**Searching crystals that contain gallium for a chosen minimum direct gap**

In this example, the question is which of 10 crystals that contain gallium has a minimum direct gap of 2.034 eV, within 0.080 eV. We calculate the minimum direct gap for one candidate at a time, using PBEsol in GPAW.

From earlier calculations we already know the formation energy of each candidate. The table lists them.

\begin{tabular}{lrr}
\hline
candidate & structure & formation energy (eV/atom) \\
\hline
K2GaInSe4 & I-42m & -0.909 \\
SrGa2S4 & Cccm & -1.199 \\
Ga2TeSe2 & P1 & -0.462 \\
Ga4As3P & P-43m & -0.321 \\
Ga2S3 & R-3c & -0.599 \\
Ga2SeS2 & Cc & -0.636 \\
GaCdSbS4 & I-4 & -0.385 \\
Ga2O3 & R-3c & -1.928 \\
LiGaSe2 & Ibam & -0.814 \\
GaAgTeSe & I2\_12\_12\_1 & -0.310 \\
\hline
\end{tabular}

Among crystals that contain gallium, those with a higher formation energy have mostly shown a smaller minimum direct gap in earlier results. That rule guides the choice here. Starting with Ga2SeS2, the calculation yields 1.086 eV. That falls short, so the next candidate is SrGa2S4, with a lower formation energy of -1.199 eV/atom. Its result is 2.682 eV. Using a straight line through the two latest results, the estimate is a formation energy of about -0.970 eV/atom. Of the candidates left, K2GaInSe4 (-0.909 eV/atom) is closest, and its result is 1.982 eV. This crystal matches the target, which ends the search after three runs.